Finding the biaxial strain in the (010) plane that gives ZrTiSi4 (F222) a chosen density

The goal is to find the biaxial strain in the (010) plane that gives ZrTiSi4 (F222) a density of 4.40 g/cm³, within 0.01 g/cm³. Calculations with r2SCAN in GPAW are used for this. We were limited to runs at -1.6, -0.8, 0, +0.8 and +1.6 %.

The search begins at 0 %. Here the result is 4.52 g/cm³.

So far the result is too high. Since stretching a crystal usually lowers its density, the next setting should be +0.8 %. The run with +0.8 % gives 4.46 g/cm³.

I drew a straight line through the last two results. It meets the target at about +1.60 %. The nearest setting is +1.6 %, which gives 4.40 g/cm³.

This is within the tolerance. The search is complete.